### Screening crystals that contain iodine for a target minimum direct gap

Among 9 crystals that contain iodine, the aim is to find a crystal with a minimum direct gap of 2.539 eV, within 0.060 eV. Each candidate is calculated in turn, using r2SCAN in GPAW. A prior relaxation with rev-vdW-DF2 provided the crystal structures on which these calculations are based.

The mean atomic mass of every candidate is already known and is listed in the table below.

| candidate | mean atomic mass (u) |
|---|---|
| SnPbI4 (P2/m) | 139 |
| In2PI (P-6m2) | 97 |
| GeIBr (P3m1) | 93 |
| In2ICl (Amm2) | 98 |
| CdPb2I6 (P3m1) | 143 |
| Tl2ICl (Amm2) | 143 |
| PbIBr (R3m) | 138 |
| InI (Cmcm) | 121 |
| TiAsI (P3m1) | 83 |

Earlier results for crystals that contain iodine indicate that a higher mean atomic mass mostly goes with a larger minimum direct gap, and the workflow uses this to choose among the candidates.

The first calculation, for In2ICl, yields 1.503 eV.

This is too low, so the next candidate should have a higher mean atomic mass. The choice is SnPbI4, whose mean atomic mass is 139 u, and it gives 2.250 eV.

With the last result too low, CdPb2I6 is chosen next for its higher mean atomic mass of 143 u. Its calculation gives 2.557 eV.

Since the result lies within the tolerance around the target of 2.539 eV, this crystal is the one sought, and the search is complete.